The aim is to find which of 12 crystals of space group I-4 that contain sulfur has a refractive index of 2.46, within 0.02. The refractive index is calculated for one candidate at a time with PBEsol in the unnamed code. The following values of the band gap come from earlier calculations on the candidates.

\begin{tabular}{lr}
\hline
candidate & band gap (eV) \\
\hline
Li2CuPS4 & 2.059 \\
Na2GaInS4 & 2.229 \\
Na2AlGaS4 & 3.048 \\
Al4SeC2S & 1.359 \\
LiCdAgSiS4 & 1.709 \\
GaAgSnS4 & 1.346 \\
Li2GaInS4 & 2.529 \\
Li2BeSnS4 & 2.487 \\
LiAgB2S4 & 1.867 \\
GaAg2BS4 & 1.555 \\
GeSnS4 & 1.971 \\
AlAgSiS4 & 2.759 \\
\hline
\end{tabular}

The candidates are crystals of space group I-4 that contain sulfur. For such crystals of space group I-4 that contain sulfur, earlier results link a larger band gap with a lower refractive index in most cases. The choice relies on this link.

The first calculation, for Al4SeC2S, yields a refractive index of 2.66. Since the value is above the target, a crystal with a larger band gap is chosen next. This is LiAgB2S4 (1.867 eV), which gives 2.61. To bring the value down, Na2GaInS4 is calculated next, with a larger band gap of 2.229 eV. It yields 2.17. On a linear estimate, the target corresponds to a band gap of about 1.990 eV. Among the candidates not yet tried, GeSnS4 is closest with 1.971 eV. Its result is 2.46. The result matches the target of 2.46 within the tolerance, so this crystal is the one sought.